Target: band gap of 2.5 eV ± 0.1 eV among 12 crystals of space group R3. Candidates are calculated one by one with LDA in SIESTA.

Known mean nearest-neighbour distances of the candidates, from earlier calculations:

```
candidate	mean nearest-neighbour distance (Å)
ZrHfTiTe6	2.7881
InBP2	2.0544
ScAlGa2Se6	2.5192
YGa2InO6	1.9811
Na2TaNbO6	2.0024
Al3Ga3WO12	1.8802
Li7NbO6	1.8991
Hg6TeSe5	2.6395
Co3PdSi4	2.3183
Sc2GaInSe6	2.6073
ScIn3O6	2.0905
AlGa2InO6	1.9254
```

In earlier results for crystals of space group R3, mean nearest-neighbour distance and band gap mostly move in opposite directions: a larger mean nearest-neighbour distance goes with a smaller band gap. The next candidate is chosen on that basis.

First candidate: Sc2GaInSe6, band gap 0.2 eV.

Too low, so a crystal with a smaller mean nearest-neighbour distance is next: ScIn3O6 (mean nearest-neighbour distance 2.0905 Å). It gives 2.1 eV.

Linear estimate: target near mean nearest-neighbour distance 1.9817 Å. YGa2InO6, at 1.9811 Å, is closest among those left and gives 2.5 eV.

This crystal is the one that was looked for, and the search ends.